The aim is to find the strain along [110] under uniaxial stress that gives MgZnSi2As4 (I-4) a mean nearest-neighbour distance of 2.419 Å, within 0.001 Å. This is worked out with a series of calculations using MACE-MPA-0 in MACE. Runs are possible at -3.6, -2.4, -1.2 and 0 %, and at no other settings.

We start at 0 % and get 2.430 Å.

The value so far is too high. Since stretching a crystal usually moves its atoms apart, the next setting to try is −1.2 %, which gives 2.427 Å.

A linear estimate from the last two runs points to about −4.4 %. The nearest setting we can use is −3.6 %, and it gives 2.419 Å.

This meets the target of 2.419 Å within the tolerance, so no further runs are needed. In all, the search took three runs.